At which share of Cd replaced by Zn does the Debye temperature of CdTe (zinc blende) come to 158.57 K, within 3.00 K? We answer this with PET-OMAD-S runs in UPET. We can run the calculations only at 0, 25, 50, 75 and 100 %.

Starting point 50 %. Result: 187.38 K. Too high so far, and the direction is unclear from a single run. We add a run at 100 %: 222.19 K.

The linear estimate from the last two runs points to 9 %. We run at 0 %, the closest setting we have, and get 157.95 K. That lies close enough to 158.57 K, and the search ends after three runs.